Suppose we want the mean nearest-neighbour distance of AlB5N6 (Amm2) to be 1.4707 Å, within 0.0005 Å. At which pressure does this happen? We find out through calculations with rev-vdW-DF2, run in VASP. Only 0, 2, 4 and 8 GPa are available as settings for the runs, and any answer must be chosen from among them.

A first run at 0 GPa gives us 1.4763 Å. Because the current value is too high, we need to push it the other way. Here a basic physical fact helps: pressure usually brings the atoms closer together. Following it, we choose 4 GPa and obtain 1.4707 Å. This is close enough to 1.4707 Å to count as a match, so no further runs are needed. In total we made two runs.